Goal of this search: a mean nearest-neighbour distance of 2.010 Å for Si5C3 (P-43m), with a tolerance of 0.005 Å. The setting varied is share of Si replaced by Ge. Calculations use SCAN in VASP. Only a limited set of settings is available. It consists of 0, 40, 60, 80 and 100 %.

At 80 %, the first run gives 2.083 Å. The result is too high. One run says nothing about direction. So 60 % is tried. The result is 2.022 Å. Closer, but not there. A run further on, at 0 %, gives 1.987 Å. A straight line through the last two runs reaches the target near 39 %. The closest available setting is 40 %. It gives 2.010 Å. The result matches 2.010 Å within the tolerance. We stop here.